What share of Si replaced by Ge brings the density of Si (diamond) to 4.2 g/cm³, within 0.1 g/cm³? This was settled by calculations with MACE-MPA-0, using MACE 0.3.16. Only 0, 25, 62.5, 87.5 and 100 % are available as settings for these runs.

First, a run at 87.5 % was made, giving 4.9 g/cm³.

Too high a value was obtained, and one run does not show which way to go. A second run at 100 % gave 5.2 g/cm³.

A straight line through the last two results gives about 58 % for the target. The nearest available setting is 62.5 %, which gave 4.2 g/cm³.

This lies within the tolerance, and the search was stopped after three runs.

All runs described above are listed below in the order in which they were made.

<table>
<tr><th>share replaced (%)</th><th>density (g/cm³)</th></tr>
<tr><td>87.5</td><td>4.9</td></tr>
<tr><td>100</td><td>5.2</td></tr>
<tr><td>62.5</td><td>4.2</td></tr>
</table>